Control of band gap in HfO2 (P4_2/nmc) by biaxial strain in the (001) plane

This memo describes a search for the biaxial strain in the (001) plane at which HfO2 (P4_2/nmc) has a band gap of 6.427 eV, with a tolerance of 0.007 eV. The calculations use HSE06@PBE in GPAW. The calculations were performed on structures that had been relaxed beforehand with PBE. Only the following settings can be evaluated: -1, 0, +1 and +2 %.

An initial run is made at 0 % and gives 6.409 eV. Since the result falls short of the target and the direction is not yet known, a further run is made at +2 %, giving 6.150 eV.

The result moved away from the target, so the direction is reversed. At -1 %, the value is 6.426 eV. The result agrees with the target of 6.427 eV within the tolerance, so no further runs are needed.